Tuning the density of Ta2W4Mo (R-3m) by strain along [0001] under uniaxial stress

My aim in this section is to find the strain along [0001] under uniaxial stress at which Ta2W4Mo (R-3m) attains a density of 17.403 g/cm³, to within 0.020 g/cm³. The calculations were done with PBEsol, using VASP 6.6.1. The available data are limited to the settings -2.4, -1.2, 0, +1.2 and +2.4 %.

A first calculation at 0 % yields 17.555 g/cm³. The search has so far produced a value that is too high. As stretching a crystal usually lowers its density, the setting to try next is +1.2 %. Its result is 17.479 g/cm³.

From the last two runs, a linear estimate puts the target at roughly +2.4 %. At +2.4 %, the nearest available setting, the result is 17.407 g/cm³. This meets the target of 17.403 g/cm³ within the tolerance, which concludes the search.